I wanted to find which of 10 crystals of three elements has a minimum direct gap of 3.151 eV, within 0.200 eV, calculating the minimum direct gap for one candidate at a time with rSCAN in GPAW 26.7.0. The geometries come from a prior relaxation with PBEsol. The table below lists the mean atomic mass of each candidate, which was already known.

<table>
<tr><th>candidate</th><th>structure</th><th>mean atomic mass (u)</th></tr>
<tr><td>LiInO2</td><td>I4_1/amd</td><td>38.44</td></tr>
<tr><td>YTaO4</td><td>P-4m2</td><td>55.64</td></tr>
<tr><td>Ga8AsP7</td><td>R3</td><td>53.10</td></tr>
<tr><td>CsNbF6</td><td>R-3</td><td>42.48</td></tr>
<tr><td>TaNbN2</td><td>Pc</td><td>75.47</td></tr>
<tr><td>KS3Cl</td><td>R3m</td><td>34.15</td></tr>
<tr><td>Al2SiO5</td><td>Pnma</td><td>20.26</td></tr>
<tr><td>CsCuI3</td><td>C222_1</td><td>115.43</td></tr>
<tr><td>Ga6SbAs5</td><td>Cm</td><td>76.23</td></tr>
<tr><td>InAlN2</td><td>R3m</td><td>42.45</td></tr>
</table>

Among crystals of three elements, earlier results indicate that a higher mean atomic mass usually comes with a smaller minimum direct gap. This tells me which candidate to try.

My first calculation was for Ga8AsP7. It gave 0.420 eV.

The result is below the target. Next came Al2SiO5, with a lower mean atomic mass of 20.26 u, which gave 6.112 eV.

From a straight line through the last two results, the target lies at a mean atomic mass of about 37.34 u. The run for LiInO2, the nearest remaining candidate at 38.44 u, gave 3.207 eV.

That matches the target of 3.151 eV within the tolerance, so this is the crystal I was after.